Search over strain along [0001] under uniaxial stress for a target density of Ni4CuAgSn2 (R-3m)

Calculations with PBEsol in VASP are used to find the strain along [0001] under uniaxial stress at which the density of Ni4CuAgSn2 (R-3m) comes to 9.88 g/cm³, within 0.01 g/cm³. The choice of setting is confined to 0, +0.75, +1.5 and +2.25 %, as runs cannot be performed anywhere else.

A first run was made at 0 %, giving 9.91 g/cm³. Because stretching a crystal usually lowers its density, a value that is too high indicates on which side the next setting should lie. The run is therefore made with +1.5 %. It gives 9.84 g/cm³. A straight line through the last two runs reaches the target at about +0.64 %. The nearest available setting, +0.75 %, was run next and gave 9.88 g/cm³. The tolerance is met, so the search is ended here.